### Biaxial strain in the (0001) plane as a control parameter for the density of GeBiSb3Te7 (P3m1)

The aim was to identify the biaxial strain in the (0001) plane at which GeBiSb3Te7 (P3m1) has a density of 6.59 g/cm³, within 0.01 g/cm³. To this end, rev-vdW-DF2 calculations were carried out with VASP. Only the settings 0, +1, +2 and +3 % could be sampled in the calculations.

A first run at 0 % gave 6.65 g/cm³. The value obtained so far was too high. Since stretching a crystal usually lowers its density, the search moved to +2 %, which gave 6.53 g/cm³. The target is reached at about +1.0 % according to a straight line through the last two results. At +1 %, the closest available setting, 6.59 g/cm³ was found. The deviation from the target of 6.59 g/cm³ is smaller than the tolerance, and the search was stopped at this point.